We searched for the strain along [010] under uniaxial stress that brings the uniaxial stress of Fe4Co (Fmmm) to −2.2 GPa within 0.4 GPa, using PBE in VASP. Runs are available only at -2, -1, +1 and +2 %.

First result: 4.3 GPa, at +2 %. −1 % is run next, because the value is too high and more stretching needs more tensile stress. It gives −2.3 GPa. That is within tolerance, so no further run is needed. The search took two runs.